Finding the number of layers at which SnS2 (CdI2 type) reaches a given band gap

Exercise: at which number of layers does the band gap of SnS2 (CdI2 type) reach 1.06 eV, within 0.01 eV? We answer this with LDA calculations in SIESTA 5.4.2. All structures had been relaxed with rVV10 before these calculations were made. Consider only 1, 2, 3 and 4 layers, since runs at any other setting are not possible here.

At 2 layers, the calculation yields 1.23 eV. The first value lies above the target. A second run at 3 layers is needed to find the direction, and it yields 1.13 eV.

The change was in the right direction but insufficient. Continuing to 4 layers gives 1.05 eV. Since this agrees with the target 1.06 eV within the tolerance, the search stops here.